### Finding the right biaxial strain in the (010) plane for a chosen band gap in LaLuAl2O6 (Pmma)

Calculations with PBE+D3(BJ), run in CP2K, are used here to find the biaxial strain in the (010) plane that brings the band gap of LaLuAl2O6 (Pmma) to 3.99 eV within 0.02 eV. These values rest on structures that had already been relaxed with a different method, PBE. The calculations can only be run at a fixed set of settings: -3.6, -2.4, -1.2 and 0 %.

The search opens at 0 %, with a result of 4.18 eV.
With the first run at a limit of the range and its value too high, the remaining candidates all lie on one side. Trying −2.4 % next gives 3.99 eV.
Close enough: the search is complete.